Out of 9 crystals that contain tantalum, we look for a crystal whose formation energy comes to -2.3087 eV/atom, allowing 0.0600 eV/atom. Its formation energy is computed candidate by candidate with PBEsol in VASP 6.6.1.

Each candidate's mean nearest-neighbour distance is available from earlier calculations, and the table that follows sets these values side by side.

| candidate | mean nearest-neighbour distance (Å) |
|---|---|
| TiTaNb2Re4 (P2/m) | 2.694 |
| TaWO4 (Pmmm) | 1.994 |
| Ta3V (Fm-3m) | 2.782 |
| HfTaNbN3 (P3m1) | 2.196 |
| TaV2N3 (Cm) | 2.057 |
| TaMo3N4 (P2/m) | 2.170 |
| ScTi6Ta (P-6m2) | 2.864 |
| TaV (P-3m1) | 2.613 |
| TiTaC (Imma) | 2.115 |

Since earlier results for crystals that contain tantalum show that a larger mean nearest-neighbour distance mostly goes with a higher formation energy, the mean nearest-neighbour distance of each candidate serves as a guide in choosing which one to try.

Taking TaV first, we obtain 0.3610 eV/atom. Since the value lies above the target, we turn to a crystal with a smaller mean nearest-neighbour distance, namely TaWO4 with 1.994 Å, and obtain -2.2960 eV/atom. This crystal is therefore the one the search was looking for.